The task is to find the biaxial strain in the (0001) plane at which the volume per atom of TiGeO4 (P312) reaches 21.194 Å³, within 0.040 Å³, using PBEsol calculations in VASP 6.6.1. The available settings were limited to -1, -0.5, 0, +0.5 and +1 %.

With the setting at 0 %, the first result is 21.396 Å³. It is known that stretching a crystal usually gives it more volume. With the current value too high, this points to -1 %, and the result there is 21.030 Å³. Linear estimation from the last two runs gives about -0.55 %. At -0.5 %, the closest setting available, the result is 21.213 Å³. This is within the tolerance, and the search ends after three runs.

For reference, each run described above appears in the following table, in order of execution.

```
strain (%)	volume per atom (Å³)
0	21.396
-1	21.030
-0.5	21.213
```